Which pressure gives CuBr (zinc blende) an elastic constant C12 of 60.80 GPa, within 0.50 GPa? Runs with PBEsol in VASP settle this. The available settings are 0, 0.5, 1, 1.5 and 2 GPa. Runs cannot be performed anywhere else.

Starting at 0 GPa, the calculation gives 50.31 GPa.
Since the first run was already at an end of the range and came out too low, all remaining settings lie on one side. 0.5 GPa is next and gives 52.96 GPa.
A straight line through the two latest results meets the target near 1.98 GPa, so the next run is at 2 GPa: 61.10 GPa.
The result agrees with the target of 60.80 GPa within the tolerance, so no further runs are needed.